## Finding the biaxial strain in the (001) plane at which CdGeP2 (I-42d) reaches a target band gap

We search for the biaxial strain in the (001) plane at which the band gap of CdGeP2 (I-42d) equals 1.25 eV within 0.01 eV, using r2SCAN in the unnamed code. Runs can only be done at -1, -0.5, 0, +0.5 and +1 %. Nothing in between is available.

At +0.5 %, the first calculation yields 1.21 eV. With the value too low and no trend from one run, the next calculation at −0.5 % gives 1.29 eV. From a linear estimate through the last two points, the target lies near 0.00 %. The closest available setting, 0 %, yields 1.25 eV. This lies within the tolerance, and the search ends.